**Finding the strain along [11-20] under uniaxial stress that gives LaCeBr6 (P-6) its target volume per atom**

Goal: find the strain along [11-20] under uniaxial stress at which the volume per atom of LaCeBr6 (P-6) reaches 32.077 Å³, within 0.030 Å³. We run PBE calculations in GPAW 26.7.0. The only settings we can calculate are -2, -1, 0, +1 and +2 %.

Starting point +2 %. Result: 32.403 Å³. The current value is too high. Because stretching a crystal usually gives it more volume, the search continues with 0 % and gets 32.060 Å³.

This is within the tolerance, so the search stops here. Interpolation between the runs gives about +0.10 % for exactly 32.077 Å³.